We seek the biaxial strain in the (001) plane at which Pd4Se (P-42_1c) has a density of 10.97 g/cm³. A deviation of 0.01 g/cm³ is accepted. The density is calculated with PET-OMAD-S, using UPET 0.3.1. Runs are possible at -1, -0.5, 0, +0.5 and +1 %, and at no other setting.

The search starts at 0 %, which gives 10.91 g/cm³. The current value is too low. We recall that stretching a crystal usually lowers its density. This points to −0.5 % as the next setting, and the calculation gives 10.95 g/cm³. The last step went the right way, but not far enough. The next run is at −1 %, further on. It gives 10.97 g/cm³. The target of 10.97 g/cm³ is thus met. The search required three runs.